For SnTe (CsCl type), the pressure is sought at which the lattice parameter a equals 3.6949 Å within a tolerance of 0.0090 Å. The calculations are done with HSE06 in VASP 6.6.1. Runs are possible at 0, 2, 4 and 8 GPa, and at no intermediate or other setting.

A first run is made at 0 GPa. It gives 3.8638 Å. The current value is too high. It is known that pressure usually shortens the lattice parameters, so the search continues with 2 GPa, which yields 3.7920 Å.

The straight line through the two most recent results meets the target at roughly 4.7 GPa. At 4 GPa, the nearest setting available, the result is 3.7528 Å. A linear estimate from the last two results places the target at about 7.0 GPa. The closest setting available, 8 GPa, gives 3.6909 Å. This result is acceptable within the tolerance, which ends the search.